We wish to know the pressure at which the lattice parameter c of AlGaSe5 (I-4) comes to 6.365 Å, give or take 0.003 Å. Calculations with r2SCAN+D3(BJ)-ATM, carried out in the unnamed plane-wave code, will settle the question. The settings at which a run can be made are 0, 0.5, 1, 1.5 and 2 GPa, and none besides.

Starting at 1 GPa, the result is 6.372 Å. Our value is too high at this stage. Since pressure usually shortens the lattice parameters, the next setting to try is 2 GPa, and it gives 6.342 Å.

With the target bracketed by 1 GPa and 2 GPa, the next trial is at 1.5 GPa, which returns 6.357 Å. No available setting meets the tolerance. The target, 6.365 Å, falls between the results at the neighbouring settings 1 GPa and 1.5 GPa, and the nearer of them is 1 GPa, giving 6.372 Å. Interpolating linearly between the two, we would reach the target at roughly 1.23 GPa.